For MgCl2 (R-3m), the biaxial strain in the (0001) plane giving a band gap of 6.77 eV within 0.03 eV is located with HSE06@PBE calculations in GPAW. The calculations use structures previously relaxed with PBE+D3(BJ). Runs exist for -1.2, 0, +1.2 and +2.4 % and for no other setting.

The calculation at -1.2 % comes first and gives 7.14 eV.

The first run used an extreme setting and gave a value above the target, so only settings on one side remain. The next is +1.2 %, which gives 6.78 eV. The result matches the target of 6.77 eV within tolerance, and no further runs are needed.